**Tuning the uniaxial stress of CdSnSe2 (P4/mmm) by strain along [001] under uniaxial stress**

We seek the strain along [001] under uniaxial stress that brings the uniaxial stress of CdSnSe2 (P4/mmm) to -1.4 GPa, within 0.2 GPa, using PBE calculations in ABINIT 10.8.3. The admissible settings are -2.4, -1.2, +1.2 and +2.4 %, and no others.

Run 1 (+2.4 %): 2.1 GPa. The value is too high. Given that more stretching needs more tensile stress, the appropriate next setting is +1.2 %. The run with +1.2 % gives 1.1 GPa. Since the last step did not go far enough, the next run is further on, at -1.2 %. Result: -1.3 GPa. That meets the target of -1.4 GPa within the tolerance, so no further run is needed.